Target volume per atom for Lu2CoRhC2 (Pmmm): a scan over biaxial strain in the (100) plane

At which biaxial strain in the (100) plane does Lu2CoRhC2 (Pmmm) have a volume per atom of 14.55 Å³, to within 0.04 Å³? We address this with PET-OMat-S calculations in UPET. Calculations could be carried out at -1.5, -0.75, 0, +0.75 and +1.5 % and at no other settings.

The starting point is 0 %. It gives 14.90 Å³. The result so far is too high. It is known that stretching a crystal usually gives it more volume. The next run therefore uses -0.75 %. It gives 14.73 Å³.

Fitting a straight line to the last two runs points to about -1.54 %. We take -1.5 % as the nearest option. The result is 14.55 Å³. The result is within the tolerance. No further runs are needed.

All runs are collected in the following table. They appear in the order in which they were carried out.

```
strain (%),volume per atom (Å³)
0,14.90
-0.75,14.73
-1.5,14.55
```